## Screening crystals of space group Pbam for a target band gap

Out of 9 crystals of space group Pbam, I want one whose band gap comes to 2.67 eV within 0.08 eV. The calculations use PBEsol in VASP 6.6.1, and I do them for one candidate at a time. The crystal structures were relaxed beforehand with PBE.

I start from the mean atomic mass, which is available for all candidates:

```
candidate,mean atomic mass (u)
Nb2O5,38
Ta2O5,63
TiCd2O4,48
Nb2Pd3S8,59
Nb2Pd3Te8,117
Cd2SiO4,45
Nb2Pd3Se8,87
HfCd2O4,67
KCO2,21
```

Earlier results for crystals of space group Pbam show that those with a higher mean atomic mass mostly have a smaller band gap. This relation guides the choice among the candidates.

For HfCd2O4, the first candidate, I get 1.28 eV. The value lies below the target, which points to a lower mean atomic mass. The next candidate is KCO2, with 21 u, and it yields 2.71 eV. That is within tolerance of the target, so this is the crystal the search was for.